Which of 10 crystals of space group C2 has a density of 6.2 g/cm³, within 0.1 g/cm³? The density is calculated for one candidate at a time with PBE in the unnamed plane-wave code.

The following table gives the known mean atomic mass of every candidate.

| candidate | mean atomic mass (u) |
|---|---|
| Y2Sc3AlN6 | 35.3 |
| Au4N3F3 | 88.7 |
| SiGeO4 | 27.5 |
| Si2GeSnO8 | 31.3 |
| Nb5O12 | 38.6 |
| ScInGe2O7 | 37.9 |
| V2MnFeO7 | 29.5 |
| Si3Ge | 39.2 |
| V5O12 | 26.3 |
| Ag3AuAs4O12 | 50.6 |

The choice follows a trend seen in earlier results for crystals of space group C2: where the mean atomic mass is higher, the density is mostly higher.

For V5O12, the first candidate, the density comes out as 3.0 g/cm³.

To bring the value up, Ag3AuAs4O12 is taken next, with a higher mean atomic mass of 50.6 u. It gives 4.8 g/cm³.

The value is below the target, so Au4N3F3 comes next. Its mean atomic mass, 88.7 u, is higher, and its result is 9.5 g/cm³.

The search ended without a match. The wanted crystal should have a mean atomic mass between 50.6 u and 88.7 u. None of the untried candidates lies in this interval. Closest: Ag3AuAs4O12, with 4.8 g/cm³.